## SiGe (zinc blende): setting the band gap by means of pressure

This section describes a search for the pressure that brings the band gap of SiGe (zinc blende) to 0.91 eV, within 0.01 eV. All runs use G0W0@PBE in VASP 6.6.1. All calculations were performed on structures that had been relaxed beforehand with LDA. Calculations are available only at the following settings: 0, 2, 4 and 6 GPa.

At 0 GPa, the starting point, the calculation returns 1.01 eV. With the first run placed at the limit of the range and its value above the target, the choice of direction is fixed. The workflow proceeds to 4 GPa, for which the result is 0.94 eV. From the last two points, a linear estimate puts the target at roughly 5.7 GPa. Using 6 GPa, the nearest available setting, the calculation gives 0.91 eV. This value agrees with the target of 0.91 eV within the tolerance, so no further run is required.